# Screening crystals that contain molybdenum for a set value of maximum zone-centre phonon frequency without LO shift

Among 12 crystals that contain molybdenum, one is sought whose maximum zone-centre phonon frequency without LO shift equals 456.56 cm⁻¹ to within 20.00 cm⁻¹. Candidates are calculated one by one with PET-MAD-S 1.6 in UPET 0.3.1.

Values of the bulk modulus from earlier calculations are given below for all candidates.

| candidate | structure | bulk modulus (GPa) |
|---|---|---|
| Ti4MoC2N3 | R3m | 257.9 |
| NbW2Mo | Pm | 190.5 |
| W2MoSi6 | C222 | 200.6 |
| HfMo2N3 | C2/m | 275.1 |
| WMoC | Pca2_1 | 295.1 |
| Nb7Mo | Pm-3 | 138.1 |
| ZrMoSiC | R3m | 187.8 |
| Ti2NbMoN4 | Cmmm | 270.9 |
| WMoAsP3 | Cm | 155.4 |
| TiWMoC2 | R3m | 243.0 |
| AgPtW3Mo3 | Pmmm | 230.5 |
| Al3CuIrMo3 | P3m1 | 163.8 |

Earlier results for crystals that contain molybdenum show that those with a higher bulk modulus mostly have a higher maximum zone-centre phonon frequency without LO shift. This guides the choice.

The first candidate is ZrMoSiC. Its maximum zone-centre phonon frequency without LO shift comes out as 623.21 cm⁻¹. Since the value is too high, the search moves to a lower bulk modulus. WMoAsP3, with 155.4 GPa, gives 451.80 cm⁻¹. The target was 456.56 cm⁻¹. This crystal meets it within the tolerance, so the search stops here.